We look for a minimum direct gap of 2.564 eV, within 0.060 eV, among 9 films that contain magnesium. Each candidate is calculated separately. The method is PBE, the program VASP. For each candidate, earlier calculations provide the mean nearest-neighbour distance. The following table collects them.

```
candidate         crystal structure                    film  mean nearest-neighbour distance (Å)
Mg3ZnO4(11-20)                 P3m1                   6.6 Å                                 1.93
Mg3Te2S(10-10)                    –  12 Å, S at the surface                                 2.61
MgZn2CdO4(010)                   Cm                   6.8 Å                                 1.96
Mg3P2(111)                    Pn-3m                  13.9 Å                                 2.56
MgGeO3(001)                    C2/m                  17.8 Å                                 1.87
MgZn3O4(11-20)                 P3m1                   8.2 Å                                 1.94
MgZn2SeS2(11-20)               P3m1                   5.9 Å                                 2.35
KMgAs(100)                   P4/nmm                   4.6 Å                                 2.81
Mg2PBr(11-20)                   R3m                  12.7 Å                                 2.48
```

For films that contain magnesium, earlier results link mean nearest-neighbour distance and minimum direct gap. Where the mean nearest-neighbour distance is larger, the minimum direct gap is mostly smaller. This helps us pick candidates. We start with Mg3ZnO4(11-20). The result is 2.339 eV. This lies below the target. So we move to a smaller mean nearest-neighbour distance. MgGeO3(001) has 1.87 Å and gives 2.546 eV. So this is the crystal we were looking for.